### Finding a target volume per atom for Al2PN (P3m1) by varying the biaxial strain in the (0001) plane

Our question is simple to state: what biaxial strain in the (0001) plane brings the volume per atom of Al2PN (P3m1) to 14.737 Å³, to within 0.040 Å³? Calculations with PBEsol in VASP will tell us. Runs are available at -2, -1, 0, +1 and +2 % and at no other settings.

Our starting point is +1 %, which gives 15.166 Å³. Our current value is too high. Because stretching a crystal usually gives it more volume, the next run uses -1 %, and the result is 14.758 Å³. This result is close enough to the target, so the search stops after two runs.